The question is at which strain along [100] under uniaxial stress the minimum direct gap of TaNbN2 (C2) reaches 0.41 eV, within 0.01 eV. This can be answered with calculations using PBE in FLEUR. Only the following settings can be run: -3.6, -2.4, -1.2 and 0 %.

Starting at 0 %, the calculation gives 0.55 eV. The first run used a setting at one end of the range, and its value came out too high. That leaves only the settings on one side, so the next run uses −1.2 %. It gives 0.48 eV. A linear estimate based on the last two runs suggests −2.4 %. The closest setting is −2.4 %, and the calculation there gives 0.41 eV. That counts as a match for the target, and the search is finished after three runs.